## Controlling the lattice parameter a of Al2Cu9Ru (P-3m1) through the pressure

Which pressure brings the lattice parameter a of Al2Cu9Ru (P-3m1) to 4.0496 Å, within 0.0040 Å, was established by successive SevenNet-0 calculations with SevenNet 0.13.0. Calculations are available only at 0, 2.5, 5, 7.5 and 10 GPa, so the search is confined to these settings.

The search begins at 0 GPa, where the value is 4.1203 Å. Because pressure usually shortens the lattice parameters, a result that is too high points to the side of the range where 5 GPa lies, and the run at that setting gave 4.0728 Å. A straight line through the last two results reaches the target at about 7.4 GPa. The nearest available setting is 7.5 GPa, which gives 4.0517 Å. This is close enough to the target of 4.0496 Å, and the search ended after three runs.